**Picking one of the crystals of space group I4/mmm that contain oxygen to match a volume per atom**

Calculations with SevenNet-0 in SevenNet, done one candidate at a time, were used to find which of 10 crystals of space group I4/mmm that contain oxygen has a volume per atom of 15.477 Å³, within 0.300 Å³. Mean atomic mass is available for all candidates beforehand:

| candidate | mean atomic mass (u) |
|---|---|
| Sr2HfO4 | 59.7 |
| Mn2CuO3 | 36.9 |
| LiAgO | 43.6 |
| Ba3In2O5F2 | 63.3 |
| Sr2SnO4 | 51.1 |
| Nd2CoO4 | 58.8 |
| Sr4Sb2O | 87.1 |
| Sr2Ti2Sb2OF2 | 63.2 |
| CaZn2O3 | 36.5 |
| SrCaCo2O4 | 38.7 |

The choice is guided by earlier results for crystals of space group I4/mmm that contain oxygen, where a higher mean atomic mass mostly came with a larger volume per atom.

Nd2CoO4 first: 13.381 Å³.

That is below target. Next is Ba3In2O5F2, with a higher mean atomic mass of 63.3 u. Result: 17.518 Å³.

From a straight-line estimate the target should lie at a mean atomic mass of about 61.1 u. Next is Sr2HfO4 (59.7 u), giving 15.549 Å³.

This crystal meets the target within the tolerance. Total: three runs.